Searching crystals of two elements for a given electronic permittivity

The question is which of 13 crystals of two elements has an electronic permittivity of 7.570, within 0.300. I calculated the electronic permittivity with PBE in Quantum ESPRESSO, one candidate at a time. The crystal structures were relaxed beforehand with a different method, PBEsol.

Earlier calculations give the following band gap for the candidates:

| candidate | structure | band gap (eV) |
|---|---|---|
| BeF2 | rutile | 9.139 |
| AlP | zinc blende | 1.594 |
| AgCl | rock salt | 0.906 |
| RbH | rock salt | 2.893 |
| CO2 | P3_121 | 6.266 |
| BaF2 | fluorite | 6.859 |
| SiO2 | P3_221 | 5.846 |
| AlN | zinc blende | 3.309 |
| GaN | wurtzite | 1.964 |
| RbCl | CsCl type | 5.144 |
| Si3N4 | P6_3/m | 4.320 |
| GaP | zinc blende | 1.586 |
| BP | zinc blende | 1.232 |

Looking at earlier results for crystals of two elements, those with a larger band gap tend to have a lower electronic permittivity. I used that to pick candidates.

BP comes first, at 9.115.

That's above the target. Next is RbH, whose band gap is larger at 2.893 eV, and it gives 2.849.

A straight line through the last two results puts the target at a band gap of about 1.642 eV. Of the candidates left, AlP is closest (1.594 eV), and it gives 8.130.

That's too high, so next is a crystal with a larger band gap: GaN, at 1.964 eV. It gives 5.759.

After four runs, I have to report that the search came up empty. The results and the search rule both point to a band gap somewhere between 1.594 eV and 1.964 eV, and there's no untried candidate in that interval. AlP's value of 8.130 was the nearest we got.